We look for the biaxial strain in the (0001) plane at which LuMo6S8 (R-3) has a density of 6.696 g/cm³, within 0.020 g/cm³. The runs use LDA in VASP 6.6.1. The available settings are -1.2, 0, +1.2 and +2.4 %. No other settings can be run.

First run: +1.2 %, giving 6.476 g/cm³. The value so far is too low. Since stretching a crystal usually lowers its density, the next setting is 0 %. It gives 6.585 g/cm³. A linear estimate from the last two runs points to about -1.2 %. We run the nearest setting, -1.2 %, and get 6.693 g/cm³. That matches 6.696 g/cm³ within the tolerance, and the search is done.